Calculations with PBEsol in VASP were run for TiO2 (P3_121) to find the biaxial strain in the (0001) plane giving a band gap of 3.403 eV, within 0.007 eV. Only the settings -2, -1, 0, +1 and +2 % were accessible to the calculations.

We started at +1 %, which gave 3.365 eV. The value was below the target. Since a single run gave no direction, we tried −1 % next, which gave 3.407 eV. This met the requirement, and no further runs were made. By interpolating between the runs, we estimated that exactly 3.403 eV lay at about −0.81 %.